The question is: what pressure brings the electronic permittivity of LiCuS (half-Heusler) to 6.56, to within 0.01? The calculations use r2SCAN+D3(BJ) in the unnamed code. Only the following settings can be used in a run: 0, 4, 8 and 12 GPa.

At 12 GPa, the first run gives 6.60. The result of the first run, made at the edge of the range of settings, was above the target. This leaves settings on one side only. Of these, 4 GPa is run next, with the result 6.51.

A linear estimate from the last two runs puts the target near 8.4 GPa. We use the closest available setting, 8 GPa. It gives 6.55. This result is within the tolerance, and the search ends after three runs.